### Finding a crystal with a wanted Young's modulus among crystals of space group P6_3/mmc that contain boron

Among 11 crystals of space group P6_3/mmc that contain boron, one with a Young's modulus of 479 GPa, within 20 GPa, is sought. Candidates are calculated one at a time with PBEsol in VASP 6.6.1.

Each candidate's formation energy is known from earlier calculations and appears in the following table.

```
candidate,formation energy (eV/atom)
RbMgBO3,-2.36
ReB2,-0.45
MgAgBO3,-1.95
KMgBO3,-2.45
TaB2,-0.70
Pb3BPO3,-1.14
WB2,-0.38
OsB2,-0.23
Nb2BAs,-0.76
Ca3BPO3,-2.44
Zr2RuB,-0.23
```

Among crystals of space group P6_3/mmc that contain boron, a higher formation energy mostly goes with a higher Young's modulus, according to earlier results. The choice of candidate follows this.

The first calculation, for Ca3BPO3, gives 114 GPa. That lies below the target. Choosing a higher formation energy leads to Pb3BPO3, at −1.14 eV/atom, which gives 63 GPa. Against expectation, the value for Pb3BPO3 moves off target. Other factors besides formation energy play a part, and the search goes on. Since the value is too low, OsB2 follows, with its higher formation energy of −0.23 eV/atom. The result is 489 GPa. It is therefore the crystal that was sought, and no further candidates need checking.